Among 10 crystals of space group Immm, the aim is one with a formation energy of -1.024 eV/atom, give or take 0.100 eV/atom. The formation energy is calculated with PBEsol in GPAW for one candidate after another.

Earlier calculations already give the mean nearest-neighbour distance of each candidate, as the table shows.

| candidate | mean nearest-neighbour distance (Å) |
|---|---|
| Ti2Pt | 2.715 |
| GaSnCl5 | 2.409 |
| Ge3SnO8 | 1.909 |
| Sn3SeS2 | 2.873 |
| Al2Cu | 2.677 |
| Al3CoPtRh | 2.525 |
| AlMo3 | 2.641 |
| TaNb2C3 | 2.215 |
| BaY2MnO5 | 2.206 |
| SrMg2O3 | 2.125 |

Among crystals of space group Immm, a larger mean nearest-neighbour distance has mostly gone together with a higher formation energy in earlier results, and that pattern guides the search.

To begin, Sn3SeS2 is calculated. Its formation energy is -0.449 eV/atom.

Since the value is above the target, Al2Cu follows, its mean nearest-neighbour distance of 2.677 Å being smaller. It returns -0.071 eV/atom.

That result for Al2Cu does not fit the rule of thumb, showing that more than mean nearest-neighbour distance is at play. More candidates remain to be tried. Since the value is above the target, GaSnCl5 follows, its mean nearest-neighbour distance of 2.409 Å being smaller. It returns -0.992 eV/atom.

This crystal fits, and the search ends here.